**Selecting a crystal by density of states near the Fermi level from films that contain zirconium**

Among 10 films that contain zirconium, one with a density of states near the Fermi level of 0.475 states/eV per atom, within 0.040 states/eV per atom, was sought by calculating candidates in sequence with Quantum ESPRESSO 7.5 and PBEsol. The table below lists the mean nearest-neighbour distance of each candidate, taken from earlier calculations.

| candidate | crystal structure | film | mean nearest-neighbour distance (Å) |
|---|---|---|---|
| Zr4CN3(010) | C2/m | 4.9 Å | 2.21 |
| Zr2HfN3(010) | Immm | 9.1 Å | 2.19 |
| ZrC(001) | rock salt | 18.7 Å | 2.30 |
| Zr2SeC(11-20) | R-3m | 5.2 Å | 2.38 |
| Sc3Zr3Al2(111) | – | 10 Å, Zr at the surface | 2.96 |
| ZrHf3N4(11-20) | R-3m | 4.8 Å | 2.19 |
| Zr2CN(100) | P4/nmm | 9.8 Å | 2.21 |
| ScZrCu2(110) | P4/mmm | 4.5 Å | 2.58 |
| Zr2Ag(001) | I4/mmm | 12.1 Å | 2.96 |
| ZrMoP2(11-20) | P-6m2 | 6.6 Å | 2.43 |

Earlier results show a tendency among films that contain zirconium: a larger mean nearest-neighbour distance mostly goes with a higher density of states near the Fermi level. This served as a guide for the choice. I began with ZrMoP2(11-20), which gave 0.722 states/eV per atom. To bring the value down, I chose ZrC(001), whose mean nearest-neighbour distance is smaller at 2.30 Å. Its result was 0.121 states/eV per atom. A straight line through the last two results put the target at a mean nearest-neighbour distance of about 2.38 Å. Of the remaining candidates, Zr2SeC(11-20) came nearest (2.38 Å) and gave 0.448 states/eV per atom. That places the crystal within the tolerance, and the search among the candidates ended there.